For ZnPbSeS (P3m1), the density depends on the pressure. The search seeks a density of 6.179 g/cm³, within 0.040 g/cm³. The calculations use VASP 6.6.1 with PBE. Calculations are available only at 0, 2, 4 and 6 GPa.

The first run is made at 0 GPa. The result is 5.476 g/cm³. So far the value was too low. The search moved to 4 GPa because pressure raises the density. This run gave 5.987 g/cm³.

A straight line through the last two runs reaches the target at about 5.5 GPa. The nearest available setting is 6 GPa. It gives 6.204 g/cm³. This is close enough to the target. The search took three runs in all.

A full list of the runs follows. The table keeps the order in which they were made.

| pressure (GPa) | density (g/cm³) |
|---|---|
| 0 | 5.476 |
| 4 | 5.987 |
| 6 | 6.204 |